Finding the biaxial strain in the (0001) plane that gives TiSe2 (CdI2 type) a wanted density

The task in this entry is to find the biaxial strain in the (0001) plane at which the density of TiSe2 (CdI2 type) comes to 5.167 g/cm³, with a tolerance of 0.010 g/cm³. I use rev-vdW-DF2 in VASP. Only the settings -2, -1, 0, +1 and +2 % are open to calculation.

I start at 0 % and obtain 5.324 g/cm³.

I next try +2 %, because the current value is too high and stretching a crystal usually lowers its density. The run gives 5.171 g/cm³.

The result falls inside the tolerance, and I stop the search at this point.